**Selecting films with (110) faces by ionisation energy**

Target: an ionisation energy of 8.49 eV (within 0.10 eV) among 10 films with (110) faces. Candidates are calculated one at a time with PBE using VASP. All crystal structures are those relaxed with PBEsol before the present runs.

For each candidate, the band gap is known from earlier calculations:

```
candidate	crystal structure	film	band gap (eV)
SiTe2(110)	I-42d	15.5 Å	0.943
SiGeO4(110)	C222_1	5.0 Å	4.331
CdGeP2(110)	I-42d	8.1 Å	0.871
CaHF(110)	half-Heusler	5.7 Å	3.682
C(110)	diamond	15.1 Å, H-capped	1.997
Ba3Ca2S5(110)	–	11 Å, Ca at the surface	1.417
SiO2(110)	rutile	14.8 Å	3.896
ZnS(110)	zinc blende	11.4 Å	2.456
CaCl2(110)	fluorite	9.4 Å	4.632
Al3Sb2P(110)	Cmc2_1	12.5 Å	1.243
```

Among films with (110) faces, a larger band gap has mostly gone with a higher ionisation energy in earlier results. The choice of the next candidate relies on this, within films with (110) faces only.

A first calculation for SiO2(110) yields 7.87 eV. This is too low, so a crystal with a larger band gap is next: SiGeO4(110), with 4.331 eV. It gives 8.43 eV. The search stops here, since this crystal meets the target. Total: two runs.